## Search over thickness of a film with (0001) faces for the target electron affinity of SiO2 (P3_221)

At which thickness of a film with (0001) faces does the electron affinity of SiO2 (P3_221) come to 4.66 eV, within 0.01 eV? Calculations with PBEsol in SIESTA answer this. Calculations can be carried out for 5.4, 9.1, 12.7 and 16.3 Å only, and at no other setting.

At 16.3 Å, the first result is 4.56 eV. The extreme setting used first gave a value below the target, so the search continues on one side only, with 12.7 Å. The result is 4.59 eV.

The result moved toward the target but did not reach it, so the search continues to 9.1 Å, which gives 4.67 eV. The target of 4.66 eV is met within tolerance, and the search stops here.